For Li8HfO6 (R-3), the biaxial strain in the (11-20) plane is sought at which the strain normal to the plane equals −0.65 % within 0.20 %. All runs use PET-OMAD-S+D3(BJ) in UPET 0.3.1. The data cover the settings -2.4, -1.2, +1.2 and +2.4 % and no others.

Starting at −1.2 % yields 0.89 %. At this point the value is too high. From physics, a crystal that is stretched in a plane usually gets thinner across it, so +2.4 % comes next, with a result of −1.50 %.

On a straight line through the previous two results the target falls at about +1.1 %. Running at +1.2 %, the nearest setting, gives −0.78 %. That result meets the target of −0.65 % within the tolerance, so no further runs are needed.